To see where the ionisation energy of SiO2 (rutile) comes to 8.488 eV within 0.010 eV, I varied the thickness of a film with (100) faces and calculated each case with PBEsol in Quantum ESPRESSO 7.5. Of all the settings, only 6.3, 10.5, 14.7 and 18.9 Å are open to me for runs.

The first calculation was at 10.5 Å. It came out at 8.588 eV. The value was above the target. Since a single run doesn't show the direction, I made a second one at 14.7 Å, which gave 8.520 eV.

The last step went the right way but not far enough, so I went on to 18.9 Å. It gave 8.492 eV. Close enough to the target, so I stopped here.